This part of the report searches for the biaxial strain in the (0001) plane that gives RhTe2 (CdI2 type) a maximum zone-centre phonon frequency without LO shift of 202.06 cm⁻¹, within 0.50 cm⁻¹, based on calculations with PBEsol in the unnamed plane-wave code. Only the settings -2.4, -1.2, 0, +1.2 and +2.4 % were available for the runs.

At 0 %, the first calculation gives 197.32 cm⁻¹. This value is lower than the target, and to find out which way to go a second run was made at -2.4 %, which gives 201.82 cm⁻¹. That is within the tolerance, so this run concluded the search.